The density of states near the Fermi level of Si3GeSn4 (R3m) was calculated with CP2K at the PBE level for several values of the biaxial strain in the (0001) plane, until a value of 0.222 states/eV per atom was reached within 0.004 states/eV per atom. The atomic positions and cell parameters had been optimized with PBEsol before these calculations were performed. The available settings are restricted to -1, -0.5, 0, +0.5 and +1 %.

The first calculation, performed at −0.5 %, yielded 0.196 states/eV per atom.

A second run at 0 % was made to determine the direction, since the first value was too low. It yielded 0.172 states/eV per atom.

A linear estimate based on the last two results places the target near −1.04 %. The closest available setting is −1 %, at which 0.222 states/eV per atom was obtained.

The deviation from the target of 0.222 states/eV per atom is smaller than the tolerance, and the search was stopped at this point.